This search finds the strain along [11-20] under uniaxial stress for which the volume per atom of TaNb3N4 (P-6m2) equals 10.62 Å³ within 0.01 Å³. Calculations: PET-MAD-S 1.6, UPET. We can only run the calculations at -1.6, -0.8, 0, +0.8 and +1.6 %.

The first run, at 0 %, gives 10.67 Å³.

The value so far is too high. Since stretching a crystal usually gives it more volume, the next setting is -0.8 %. It gives 10.62 Å³. This lies within the tolerance of the target. The search took two runs.